Among 13 crystals of space group R-3m that contain selenium, we looked for one with a minimum direct gap of 0.795 eV, within 0.100 eV. The minimum direct gap was calculated with LDA in CP2K, candidate by candidate.

Earlier calculations gave the mean nearest-neighbour distance of each candidate. The table lists them.

| candidate | mean nearest-neighbour distance (Å) |
|---|---|
| Pb2TeSe | 3.055 |
| MgCdSe2 | 2.753 |
| Mg7Te6Se | 2.916 |
| La2SeCl2F2 | 2.655 |
| Y2Se3 | 2.755 |
| La2Se3 | 2.912 |
| MgPbSe2 | 2.821 |
| NaScSe2 | 2.738 |
| MgAl2Se2S2 | 2.292 |
| NaInSe2 | 2.801 |
| Rb2CdSe2O6 | 1.980 |
| Cs2CdSe2O6 | 2.029 |
| K2CdSe2O6 | 1.947 |

We relied on a trend seen in crystals of space group R-3m that contain selenium. Where the mean nearest-neighbour distance was larger, the minimum direct gap was mostly smaller. The next candidate was picked on that basis. First came Rb2CdSe2O6. Its minimum direct gap was 3.921 eV. Above the target. A crystal with a larger mean nearest-neighbour distance was needed. We took La2Se3 (2.912 Å), which gave 2.029 eV. That was too high. So a crystal with a larger mean nearest-neighbour distance came next: Pb2TeSe, with 3.055 Å. It gave 0.293 eV. A linear estimate placed the target at a mean nearest-neighbour distance of about 3.014 Å. Among the remaining crystals, Mg7Te6Se was closest at 2.916 Å. It came out at 0.775 eV. This crystal met the target of 0.795 eV. The search ended.